An electron affinity of 5.0 eV, to within 0.2 eV, is wanted from among 10 films that contain nitrogen. The electron affinity is worked out in GPAW with HSE06@PBE, one crystal at a time. Before these calculations, each structure was relaxed using PBEsol. From earlier calculations, the candidates have the following values of band gap.

```
candidate       crystal structure                     film  band gap (eV)
NaSnN(11-20)               P6_3mc                    8.3 Å           1.20
Ga3AlN4(11-20)               P3m1                    4.7 Å           2.67
Si2GeN4(010)               P2_1/m                    4.5 Å           1.91
Ca2NCl(11-20)                R-3m                    7.2 Å           2.09
AlGa4N5(100)                  I-4                   10.6 Å           0.59
GeSnN2(010)                  Ima2                    3.8 Å           1.72
GaIn2N3(110)                    –  11 Å, Ga at the surface           0.93
AlGa2N3(010)                 Imm2                   18.9 Å           3.48
BaCSNCl(010)               P2_1/m                    6.9 Å           4.97
Si3N4(0001)                P6_3/m                    5.8 Å           3.73
```

Among films that contain nitrogen, a larger band gap has mostly gone with a smaller electron affinity in earlier results. The search uses this as a guide, within films that contain nitrogen.

Starting with AlGa2N3(010), the result is 3.3 eV. Since the value is too low, Si2GeN4(010) is chosen for its smaller band gap of 1.91 eV. Its result is 4.9 eV. That result meets the target of 5.0 eV, and the search stops after two runs.